## Selection of a crystal by minimum direct gap from crystals that contain sulfur

Calculations with SCAN in VASP were made for one candidate after another, to find among 13 crystals that contain sulfur one with a minimum direct gap of 1.10 eV within 0.06 eV. Before these calculations, all structures had been relaxed using r2SCAN+D3(BJ).

The mean atomic mass was already known for every candidate, as listed below.

\begin{tabular}{lrr}
\hline
candidate & structure & mean atomic mass (u) \\
\hline
ZrHf2Se4S2 & Cm & 92 \\
Al8Te2Se3S3 & Cm & 50 \\
ZrHfTi2S8 & P2/m & 52 \\
WS2 & R3m & 83 \\
GeS2 & Ibam & 46 \\
PtSeS & P3m1 & 102 \\
BiS2 & C2/m & 91 \\
HfPt2S6 & P-31m & 85 \\
W2MoS6 & Cm & 73 \\
ZrHf2TiSe6S2 & Cm & 86 \\
Sn3Se4S2 & P3m1 & 82 \\
Pt4Se5S3 & P3m1 & 106 \\
MoSeS & P6\_3mc & 69 \\
\hline
\end{tabular}

Among crystals that contain sulfur, a higher mean atomic mass had mostly gone with a smaller minimum direct gap in earlier results, and the candidates were chosen accordingly.

The first candidate, HfPt2S6, gave a minimum direct gap of 1.50 eV. The value lay above the target. PtSeS, with a higher mean atomic mass of 102 u, was calculated next and gave 0.80 eV. A linear estimate through the last two results suggested a mean atomic mass near 95 u. The nearest remaining candidate, ZrHf2Se4S2 at 92 u, yielded 1.06 eV. The result matched the target of 1.10 eV within the tolerance, so this crystal was the one sought.